The question addressed here is which of 10 crystals of space group R3m has a volume per atom of 32.6 Å³, within 0.8 Å³. The volume per atom is calculated for one candidate at a time with MACE-MPA-0 in MACE. The mean atomic mass of each candidate is already known and is listed in the following table.

```
candidate	mean atomic mass (u)
ZrHf4PC4	88.4
KSe3Cl	62.3
HfTi4Cr2N7	40.9
AlGaSbAs	73.3
SiGe7Sn2	77.4
NaLiNb2O6	31.2
SiSn3	96.1
MgHgPb3Te5	148.4
Si6SnC	37.4
BaZnTeSe	102.3
```

The choice of candidates rests on earlier findings for crystals of space group R3m, according to which their mean atomic masses and volumes per atom mostly increase together.

Starting with Si6SnC, the calculated volume per atom amounts to 18.9 Å³. This result is too low, so a crystal with a higher mean atomic mass is taken next: SiSn3, whose mean atomic mass is 96.1 u. It gives 31.1 Å³. Joining the last two results by a straight line indicates a mean atomic mass of roughly 103.3 u for the target. The nearest remaining candidate is BaZnTeSe (102.3 u), which gives 30.8 Å³. Against the expectation from the rule of thumb, BaZnTeSe gives a value further from the target. The mean atomic mass is therefore not the sole factor, and the search proceeds. Since the value falls short of the target, the search turns to a crystal with a higher mean atomic mass, namely MgHgPb3Te5 (148.4 u). The result is 32.3 Å³. With this value the search is complete, as this crystal meets the requirement.